The question is which of 10 films that contain selenium reaches an ionisation energy of 5.8 eV, within 0.1 eV. Candidates are calculated one after another using PBEsol in SIESTA. These calculations use structures previously relaxed with PBE. Band gap of each candidate, from earlier calculations:

```
candidate,crystal structure,film,band gap (eV)
Zn2Cd3Se3S2(010),Cm,4.2 Å,2.423
Zn4CdSe5(100),I-4m2,4.1 Å,2.410
Mg2SeS(11-20),P3m1,8.3 Å,3.036
Zn4CdSeS4(11-20),R3m,3.9 Å,2.947
SnPb4Se3S2(11-20),R-3m,4.3 Å,1.442
Pb3Se2S(11-20),P-3m1,4.3 Å,1.647
Ge2SnTe2Se(11-20),P3m1,8.5 Å,0.745
PbSeO3(001),P2_1/m,12.8 Å,3.162
MgZn4Te4Se(100),Imm2,8.7 Å,1.861
Ag2Se(001),P2_12_12_1,7.7 Å,0.523
```

Earlier results for films that contain selenium show that those with a larger band gap mostly have a higher ionisation energy. This guides the choice.

The search begins with Ge2SnTe2Se(11-20), whose ionisation energy is 4.8 eV. To raise the result, the next crystal has a larger band gap: Zn4CdSe5(100), at 2.410 eV. Its calculation gives 5.8 eV. Close enough to 5.8 eV, so this crystal is the one looked for.